Controlling the volume per atom of Mg3B2O6 (Pnnm) with the share of Mg replaced by Be

Runs with MACE-MPA-0 in MACE 0.3.16 were used to locate the share of Mg replaced by Be at which the volume per atom of Mg3B2O6 (Pnnm) equals 7.9 Å³ to within 0.1 Å³. The set of possible settings is fixed: 0, 33.3, 66.7, 83.3 and 100 %.

Starting at 100 %, the result is 7.0 Å³.
The opening run was at the limit of the settings and gave too low a value. All other settings are therefore on the same side, and 66.7 % came next. It returned 7.9 Å³.
That meets the target within the tolerance, and the search ends there.